# The biaxial strain in the (0001) plane that gives MgBr2 (CdI2 type) a chosen maximum zone-centre phonon frequency without LO shift

At which biaxial strain in the (0001) plane does the maximum zone-centre phonon frequency without LO shift of MgBr2 (CdI2 type) reach 296 cm⁻¹? A deviation of 1 cm⁻¹ is allowed. The runs use PBE+D3(BJ) in Quantum ESPRESSO. The settings at which a calculation may be performed are restricted to -1, -0.5, 0, +0.5 and +1 %.

Start at -1 %. The result is 312 cm⁻¹. An end setting was tried first, and the value was too high. The remaining settings all lie on one side of it. Next comes -0.5 %, which gives 308 cm⁻¹. The last two runs give a straight line. That line hits the target at roughly +1.00 %. So the next run is at +1 %. It yields 296 cm⁻¹. This result is within the tolerance. In total the search used three runs.